For MgFePbH6 (F-43m), the pressure that brings the lattice parameter a to 6.6535 Å within 0.0200 Å was sought through calculations with PBEsol in VASP 6.6.1. Calculations can be performed only at the following settings: 0, 4, 8, 12 and 16 GPa.

The search was begun at 0 GPa, where 6.8943 Å was obtained. The result up to this point was too high. This, together with the fact that pressure usually shortens the lattice parameters, led to 4 GPa being calculated next, and 6.7691 Å was obtained.

According to a straight line through the two latest results, the target lies at about 7.7 GPa. At 8 GPa, the nearest possible setting, 6.6653 Å was obtained. This result is within the tolerance, so the search was concluded.